In this example, the question is at which pressure the lattice parameter a of SnPbTeSe (P4/mmm) reaches 4.2938 Å, within 0.0050 Å. To answer it, we run calculations with LDA in VASP 6.6.1. In this tutorial, the only settings we can run are 0, 1, 2, 3 and 4 GPa.

The first calculation, at 0 GPa, gives 4.3698 Å.

So far the value is too high. Since pressure usually shortens the lattice parameters, the next setting should lie on the side this points to, so we try 1 GPa. It gives 4.3428 Å.

From the last two runs, a linear estimate puts the target at roughly 2.8 GPa. We take 3 GPa, the nearest available setting, and obtain 4.2954 Å.

That is within the tolerance of the target, so the search is finished.